The density of states near the Fermi level across crystals that contain titanium: a search for one value

Among 9 crystals that contain titanium, we look for one with a density of states near the Fermi level of 1.3 states/eV per atom, within 0.1 states/eV per atom. We calculate candidates one by one with PBEsol in Quantum ESPRESSO.

Earlier calculations give the mean nearest-neighbour distance of each candidate:

```
candidate  structure  mean nearest-neighbour distance (Å)
Ti2CN           R-3m                               2.1225
ScTi3O4         Cmmm                               2.1286
TiV          WC type                               2.7481
Ti2NbCN2        I4mm                               2.1004
Ti3VAl2N2       P3m1                               2.2180
Ti3Sn           Cmcm                               2.7966
Li2TiAl      Heusler                               2.6575
HfTi2CN2      I4/mmm                               2.1087
TiTa            Pmm2                               2.6932
```

The choice follows a trend seen in earlier results for crystals that contain titanium. Those with a larger mean nearest-neighbour distance mostly have a higher density of states near the Fermi level.

1. We start with Li2TiAl, whose density of states near the Fermi level comes out at 0.6 states/eV per atom.
2. That is too low, so we turn to a crystal with a larger mean nearest-neighbour distance: TiV, with 2.7481 Å. It gives 1.7 states/eV per atom.
3. The last two results, on a straight line, place the target at a mean nearest-neighbour distance near 2.7152 Å. TiTa lies closest with 2.6932 Å and gives 1.3 states/eV per atom.

With this crystal the search is complete after three runs, since it is the one we are looking for.